Using CP2K 2026.2 and PBE+D3, a series of runs was performed on SnS2 (CdI2 type) to locate the number of layers at which its minimum direct gap equals 1.690 eV within 0.005 eV. Runs can be carried out at 1, 2, 3 and 4 layers and at no other settings.

A first calculation at 1 layer gives a value of 1.784 eV.
The value from the first run, taken at an end of the range, was too high. Since the search cannot go further in that direction, it proceeds to 3 layers, where the value is 1.674 eV.
The results at 1 layer and 3 layers lie on either side of the target. A calculation at the intermediate setting 2 layers yields 1.687 eV.
This value meets the target within the tolerance, and the search is therefore complete.